For Si4GeC3 (Pmm2), the biaxial strain in the (001) plane was sought at which the density equalled 3.69 g/cm³ to within 0.01 g/cm³. The runs used PET-OMat-S in UPET. Calculations could be carried out only at -0.75, 0, +0.75 and +1.5 %.

A first calculation was made at 0 %. The result was 3.65 g/cm³.

Because stretching a crystal usually lowers its density, a result that was too low indicated which side to search next. The workflow ran -0.75 % and obtained 3.69 g/cm³. The result lay close enough to the target of 3.69 g/cm³, so the search stopped here.